Picking a crystal from crystals of two elements by its density

In this example we had 9 crystals of two elements and wanted to find one with a density of 3.91 g/cm³, within 0.20 g/cm³. We calculated the density with WC in GPAW, one candidate at a time.

For every candidate, the mean atomic mass was known in advance. It is given in the table below.

| candidate | mean atomic mass (u) |
|---|---|
| SiGe (zinc blende) | 50.4 |
| LaS (rock salt) | 85.5 |
| CdO (wurtzite) | 64.2 |
| Mo3Si (Pm-3n) | 79.0 |
| SiO2 (rutile) | 20.0 |
| Mg2Sn (antifluorite) | 55.8 |
| Al2Cu (P-3m1) | 39.2 |
| Cu3Pt2 (P-3m1) | 116.2 |
| SiSe2 (rutile) | 62.0 |

We used a trend seen in earlier results for crystals of two elements: those with a higher mean atomic mass mostly had a higher density. This guided which candidate we picked.

We began with LaS and obtained a density of 5.78 g/cm³.

The last value was too high, so we looked for a lower mean atomic mass. With 64.2 u, CdO fit, and it gave 6.64 g/cm³.

The result for CdO moved away from the target, against the rule of thumb. So the mean atomic mass was not all that mattered. We continued the search. Since the value was too high, the next candidate needed a lower mean atomic mass. We took SiGe (50.4 u), which gave 3.90 g/cm³.

The value lay within the tolerance, so this crystal was the one, and the search was complete after three runs.